Task: find the shear strain between [1-100] and [0001] that brings the mean nearest-neighbour distance of SiGe3 (P3m1) to 2.4107 Å. The result may deviate by 0.0006 Å. We compute with PET-OMAD-S in UPET. We can run the calculation at 0, +1.8, +3.6 and +5.4 %, and at no other setting.

A run at 0 % comes first. It returns 2.4158 Å. An extreme setting was tried first. The value there is too high. Only one direction is left open. Setting +1.8 % is run next. It yields 2.4121 Å. The value moved toward the target but fell short of it. We go further, to +3.6 %. The result is 2.4090 Å. No available setting meets the target of 2.4107 Å. It falls between the results for +1.8 % and +3.6 %. These two settings are neighbours. Neither is close enough. The nearer one is +1.8 % at 2.4121 Å. Linear interpolation puts the target near +2.6 %.

Below is the complete list of runs, in the order in which they were done.

```
strain (%)  mean nearest-neighbour distance (Å)
0                                        2.4158
1.8                                      2.4121
3.6                                      2.4090
```